r2SCAN calculations in VASP locate the shear strain between [001] and [100] that gives Si3Ge (Pmc2_1) a minimum direct gap of 0.59 eV, within 0.01 eV. We can run calculations only at 0, +2.25, +4.5 and +6.75 %.

The first run, at 0 %, gives 0.61 eV. The search opens at the extreme end of the range, and the result there is too high. That leaves settings on one side only. We run +4.5 % next and obtain 0.53 eV.

The target lies between the results at 0 % and +4.5 %, so the next run uses +2.25 %, between them. It gives 0.59 eV. This is close enough to 0.59 eV to meet the tolerance, so no further runs follow.